Searching crystals that contain zinc for a given volume per atom

The target is a volume per atom of 34.806 Å³, with a tolerance of 0.700 Å³, among 14 crystals that contain zinc. Each candidate is calculated separately with PBE in Quantum ESPRESSO 7.5.

For each candidate the mean atomic mass is already available, as listed here.

| candidate | structure | mean atomic mass (u) |
|---|---|---|
| Ca2ZnPt | Amm2 | 85.15 |
| Zn4PTe2Br | Pmm2 | 78.45 |
| ZnGa2O4 | spinel | 38.40 |
| ZnHg6Te6Se | R3m | 150.96 |
| Zn5CuO6 | P3m1 | 40.54 |
| Zn3CdSe2S2 | Fmm2 | 66.33 |
| Zn2AgAu | Heusler | 108.90 |
| Mg5ZnO6 | P-4m2 | 23.57 |
| Zn3Pt3SnSb | Pmm2 | 127.73 |
| ZnSiCl6 | R-3 | 38.27 |
| ZnSiN2 | Pna2_1 | 30.37 |
| Li2ZnGe2O6 | P2 | 29.14 |
| Zn3Se2S | Imm2 | 64.36 |
| Zn3CdF8 | Pm-3m | 38.38 |

The choice follows a trend seen in earlier results for crystals that contain zinc: those with a higher mean atomic mass mostly have a larger volume per atom as well. The first candidate is ZnGa2O4, with a volume per atom of 10.769 Å³. Since the value falls short, a candidate with a higher mean atomic mass comes next. That is ZnHg6Te6Se (150.96 u), which gives 35.027 Å³. The calculation for ZnHg6Te6Se gives 35.027 Å³, which meets the target of 34.806 Å³ after two runs.